## Screening crystals of four elements for a chosen effective hole mass

I go through 8 crystals of four elements one by one, calculating the effective hole mass with PBEsol+U in VASP 6.6.1, until one is within 0.02 mₑ of 0.30 mₑ. From earlier calculations I already have the minimum direct gap of each candidate:

| candidate | minimum direct gap (eV) |
|---|---|
| HfTiSi2O8 (Immm) | 1.6 |
| TiZnSb2S6 (R3) | 0.7 |
| Mg3Zn3SeS5 (P3m1) | 2.1 |
| Mg4CdSe4S (Imm2) | 2.0 |
| Ba3ZnP2O (P4/mmm) | 0.5 |
| ZnSnAsP (I2_12_12_1) | 0.5 |
| AlCuAsCl (R3m) | 1.4 |
| TiSnPb2O6 (Fm-3m) | 2.6 |

Among crystals of four elements, a larger minimum direct gap has mostly gone with a larger effective hole mass in earlier results, so I let the minimum direct gap guide my choice. The first crystal I calculate is TiSnPb2O6, with an effective hole mass of 0.79 mₑ. The result is too high. Next is HfTiSi2O8, with a minimum direct gap of 1.6 eV, which is smaller. It gives 1.68 mₑ. HfTiSi2O8 does not follow the guide: its result is further off. So minimum direct gap is not the only thing that matters, and I continue. Since the value is too high, I pick Ba3ZnP2O, whose minimum direct gap is smaller at 0.5 eV. Result: 0.31 mₑ. That is the one. I stop here.